## Biaxial strain in the (001) plane and the density of Ba2HfTiO6 (Amm2): locating a target value

We want the density of Ba2HfTiO6 (Amm2) to be 7.18 g/cm³, within 0.02 g/cm³. The question is which biaxial strain in the (001) plane gives this. Calculations with PBEsol in VASP 6.6.1 answer it. Calculations are available only at -2, -1, 0, +1 and +2 %.

At 0 %, the first calculation gives 7.23 g/cm³. The value so far is too high. We know that stretching a crystal usually lowers its density. So the next setting is +2 %, on the side this points to. It gives 7.04 g/cm³. Between 0 % and +2 % the value passes the target. We run at +1 % and get 7.14 g/cm³. The answer is that no available setting works. The target 7.18 g/cm³ lies between the results of the neighbours 0 % and +1 %, and both are outside the tolerance. The closest is +1 %, giving 7.14 g/cm³. A straight line through the two results reaches the target near +0.6 %.